Target volume per atom for Al2AsP (R3m): a search over biaxial strain in the (11-20) plane

At which biaxial strain in the (11-20) plane does the volume per atom of Al2AsP (R3m) reach 21.051 Å³, within 0.050 Å³? I answer this with r2SCAN calculations in GPAW. Runs are available at -3.6, -2.4, -1.2 and 0 % and at no other settings.

At 0 %, the result is 21.733 Å³. Result so far: too high. It is known that stretching a crystal usually gives it more volume, which points to -1.2 %. That run gives 21.375 Å³. Drawing a straight line through the last two results puts the target near -2.3 %. At -2.4 %, the nearest setting, I obtain 21.031 Å³. This run, at -2.4 % with 21.031 Å³, meets the target. I stop here after three runs.